One candidate at a time, PBEsol calculations in the unnamed code are used to find which of 12 films with (001) faces reaches a density of states near the Fermi level of 0.895 states/eV per atom, to within 0.040 states/eV per atom.

The table below lists the mean nearest-neighbour distance for each candidate, as obtained in earlier calculations.

```
candidate       crystal structure                     film  mean nearest-neighbour distance (Å)
Y2Sc3As5(001)                   –   14 Å, Y at the surface                                2.700
Hf4Ti2Ta9(001)                  –   9 Å, Ti at the surface                                2.701
Th3Sc2N5(001)                   –  13 Å, Sc at the surface                                2.248
YMnS2(001)                      –  11 Å, Mn at the surface                                2.508
YC2(001)                   I4/mmm                   15.4 Å                                1.662
Hf2Ta3(001)                     –   9 Å, Hf at the surface                                2.737
Th3Zr2N5(001)                   –  13 Å, Zr at the surface                                2.309
YS(001)                         –   11 Å, Y at the surface                                2.689
Fe3Co2(001)                I4/mmm                   14.1 Å                                2.403
LuYS2(001)                      –  11 Å, Lu at the surface                                2.642
GdYS2(001)                      –  11 Å, Gd at the surface                                2.695
Zr2Hf4Ta9(001)                  –   9 Å, Zr at the surface                                2.742
```

The selection was guided by earlier results for films with (001) faces, according to which those with a larger mean nearest-neighbour distance mostly have a higher density of states near the Fermi level.

1. Starting with Th3Sc2N5(001), a density of states near the Fermi level of 0.217 states/eV per atom is obtained.
2. Since the result is too low, Zr2Hf4Ta9(001) follows, its mean nearest-neighbour distance being larger at 2.742 Å. It gives 1.195 states/eV per atom.
3. From a straight line through the latest two points, a mean nearest-neighbour distance of about 2.590 Å is expected. LuYS2(001) (2.642 Å) is calculated next: 0.529 states/eV per atom.
4. The target corresponds, by a straight line through the two latest results, to a mean nearest-neighbour distance of about 2.697 Å. GdYS2(001) is closest at 2.695 Å. It gives 0.933 states/eV per atom.

This result meets the target of 0.895 states/eV per atom, so the crystal sought has been found, after four runs.